We search 15 crystals that contain mercury for a band gap of 3.576 eV within 0.100 eV. The band gap of each candidate is calculated separately with r2SCAN in VASP 6.6.1.

For each candidate, the formation energy has been calculated before. These values are summarised in the table that follows.

```json
[
  {"candidate": "Cd2Hg2Te3Se (Pmmm)", "formation energy (eV/atom)": -0.236},
  {"candidate": "LiHgC12 (P6/mmm)", "formation energy (eV/atom)": -0.093},
  {"candidate": "K4ZnHgCl8 (Pm)", "formation energy (eV/atom)": -1.741},
  {"candidate": "Mg3Hg2S5 (I-4m2)", "formation energy (eV/atom)": -1.064},
  {"candidate": "Cu2HgSiTe3Se (Cc)", "formation energy (eV/atom)": -0.099},
  {"candidate": "ZnHg4Te4Se (I-4)", "formation energy (eV/atom)": -0.275},
  {"candidate": "MgCdHg2Se4 (Pmm2)", "formation energy (eV/atom)": -0.666},
  {"candidate": "Cd3Hg2Se2S3 (R3m)", "formation energy (eV/atom)": -0.546},
  {"candidate": "ZnCd2Hg3Te3S3 (Cm)", "formation energy (eV/atom)": -0.386},
  {"candidate": "Hg3PtTeSe3 (P4/mmm)", "formation energy (eV/atom)": -0.002},
  {"candidate": "Rb2HgO2 (I4/mmm)", "formation energy (eV/atom)": -1.162},
  {"candidate": "Cd3HgS4 (P3m1)", "formation energy (eV/atom)": -0.645},
  {"candidate": "Mg5HgO6 (P4/mmm)", "formation energy (eV/atom)": -2.442},
  {"candidate": "ZnHg2PbTe2S2 (P3m1)", "formation energy (eV/atom)": -0.300},
  {"candidate": "Cd5HgSeS5 (P31m)", "formation energy (eV/atom)": -0.690}
]
```

For crystals that contain mercury, earlier results link the formation energy to the band gap. Those with a higher formation energy mostly have a smaller band gap. The search makes use of this trend.

The first candidate is Cd2Hg2Te3Se, with a band gap of 0.000 eV. The value lies below the target. The next choice is K4ZnHgCl8, with a lower formation energy of -1.741 eV/atom. It gives 3.537 eV. The crystal therefore meets the target. No further candidates were examined.